For Mg2ZnO3 (P-3m1), the strain along [0001] under uniaxial stress giving a volume per atom of 9.43 Å³, with a tolerance of 0.01 Å³, was searched for. The calculations were carried out at the PBEsol level using GPAW. Calculations can be performed only at the following settings: -3, -2, -1 and 0 %.

A first calculation was made at 0 %, yielding 9.49 Å³. A value that is too high has been obtained up to this point. Since stretching a crystal usually gives it more volume, the setting -1 % is selected next, and the result is 9.43 Å³. The tolerance is met, and the search is concluded with two runs in total.